Searching crystals of space group Pmmm for a chosen minimum direct gap

Which of 15 crystals of space group Pmmm has a minimum direct gap of 1.0 eV, within 0.1 eV? To find out, the minimum direct gap is calculated with PBE in VASP 6.6.1, one candidate at a time.

Earlier calculations give the formation energy of each candidate, as listed below.

```
candidate    formation energy (eV/atom)
Cs2Pb2I3Br3                      -1.250
ZrSi2PbO8                        -2.025
CsPbIBr2                         -1.273
HfGe3F10                         -2.435
Rb3K3Ag2O2                       -0.569
HfGe3O8                          -2.030
TiGeO4                           -2.319
Si2SnCO8                         -1.286
Sc3GaN4                          -1.393
TiPb3F10                         -2.583
SnPb3F10                         -2.301
GeSnO4                           -1.548
BaSrZrHfO6                       -3.343
Zr3GeO8                          -2.894
BaSrHfTiO6                       -3.237
```

Earlier results for crystals of space group Pmmm show that those with a higher formation energy mostly have a smaller minimum direct gap. This guides the choice of the next candidate.

For ZrSi2PbO8, the first candidate, the result is 0.2 eV. The value is below the target, so the next choice is HfGe3F10, with a lower formation energy of -2.435 eV/atom, and it gives 3.0 eV. A straight-line estimate from the last two runs calls for a formation energy of around -2.142 eV/atom. Next comes HfGe3O8, the nearest remaining candidate at -2.030 eV/atom, which gives 1.0 eV. The answer is HfGe3O8: its value of 1.0 eV meets the target, found after three runs.